### Finding a crystal with a given estimated Vickers hardness among crystals that contain phosphorus

The question was which of 8 crystals that contain phosphorus had an estimated Vickers hardness of 7.48 GPa, within 0.10 GPa. We calculated the estimated Vickers hardness one candidate at a time, with PBEsol in SIESTA 5.4.2.

Earlier calculations had already given us the mean nearest-neighbour distance of all the candidates. They are listed here.

| candidate | structure | mean nearest-neighbour distance (Å) |
|---|---|---|
| Ga2SbP | P3m1 | 2.45 |
| InP | R-3m | 2.40 |
| AlInP2 | P-4m2 | 2.43 |
| Al3SbP2 | P3m1 | 2.43 |
| Al4As3P | Pmm2 | 2.43 |
| BP | R-3m | 1.88 |
| GaP | zinc blende | 2.37 |
| AlP | zinc blende | 2.38 |

Among crystals that contain phosphorus, earlier results showed a larger mean nearest-neighbour distance mostly going with a lower estimated Vickers hardness, and that guided which candidate we picked. We picked Al3SbP2 to start with, and it came out at 5.78 GPa. To bring the value up, the next pick had a smaller mean nearest-neighbour distance. It was AlP, whose mean nearest-neighbour distance was 2.38 Å, and the result was 6.87 GPa. Going by a straight line through the two latest results, we wanted a mean nearest-neighbour distance near 2.35 Å. That pointed to GaP, with 2.37 Å, which gave 8.02 GPa. So this is where the search ended. From the results so far and the rule we followed, the crystal we wanted should have had a mean nearest-neighbour distance between 2.37 Å and 2.38 Å, but none of the untried candidates fell in that range. The closest we got was GaP, at 8.02 GPa, and that was after three runs.